Using PET-MAD-S 1.6 in UPET 0.3.1, we calculate the surface energy of 11 films that contain lanthanum, one at a time, until we find one at 1.321 J/m² within 0.030 J/m². From earlier calculations, we already know the mean nearest-neighbour distance of each candidate. The table below lists these values.

| candidate | crystal structure | film | mean nearest-neighbour distance (Å) |
|---|---|---|---|
| LaPd2Si2(100) | I4/mmm | 6.5 Å | 2.562 |
| Sr2LaTaAs4(100) | C2/m | 14.3 Å | 2.780 |
| La2Se2S(11-20) | P-6m2 | 7.0 Å | 2.791 |
| LaCu2Sn2(100) | P4/nmm | 6.8 Å | 2.730 |
| LaRu2Si2(100) | I4/mmm | 4.2 Å | 2.478 |
| LaVN2F2(110) | Imma | 8.0 Å | 1.875 |
| LaTiSi2(100) | Pmn2_1 | 5.6 Å | 2.589 |
| LaIrSi3(100) | I4mm | 6.4 Å | 2.528 |
| La2BiTe(001) | I4_1/amd | 9.7 Å | 3.216 |
| LaS(001) | rock salt | 14.5 Å | 2.896 |
| Ac3La(111) | Cu3Au type | 9.4 Å | 3.829 |

Earlier results show that, for films that contain lanthanum, the surface energy is mostly lower where the mean nearest-neighbour distance is larger. This is the rule we use to pick candidates.

The first candidate is LaTiSi2(100), and its surface energy comes out at 1.144 J/m².

The value lies below the target, so we turn to LaIrSi3(100), whose mean nearest-neighbour distance of 2.528 Å is smaller. It comes out at 1.304 J/m².

So this crystal is the one we were searching for, and we can stop here.